## Finding the strain along [001] under uniaxial stress that sets the minimum direct gap of Al2InAs3 (Imm2)

Calculations with LDA in CP2K are used to locate the strain along [001] under uniaxial stress at which the minimum direct gap of Al2InAs3 (Imm2) equals 1.023 eV to within 0.007 eV. Runs are available only at -1, 0, +1 and +2 %.

The search starts at 0 %, where the value is 1.120 eV. This is too high, and one run does not show which way to go, so a second run is made at −1 %. It gives 1.165 eV.

A straight line through the last two runs reaches the target at about +2.2 %. The nearest available setting, +2 %, gives 1.020 eV. This is within the tolerance, and the search ends.